## Volume per atom of MnS2 (Pnnm) versus strain along [100] under uniaxial stress: search for a target value

Target: a volume per atom of 13.427 Å³ for MnS2 (Pnnm), within 0.010 Å³. The strain along [100] under uniaxial stress is varied, and each run is calculated with AM05 in VASP. Calculations are available only at -1.5, -0.75, 0, +0.75 and +1.5 %.

At −0.75 %, the first run yields 13.359 Å³.

The current value is too low, and stretching a crystal usually gives it more volume. The search therefore moves to 0 %, which yields 13.403 Å³.

By linear estimate from the last two runs, the target lies at about +0.41 %. The run at +0.75 %, the nearest setting available, gives 13.454 Å³.

No available setting reaches the target of 13.427 Å³ within tolerance. The results for the neighbouring settings 0 % and +0.75 % bracket it, but neither is close enough. The closest is 0 %, with 13.403 Å³, and a straight line between the two results reaches the target at about +0.35 %.

The runs, listed in the order in which they were made:

| strain (%) | volume per atom (Å³) |
|---|---|
| −0.75 | 13.359 |
| 0 | 13.403 |
| 0.75 | 13.454 |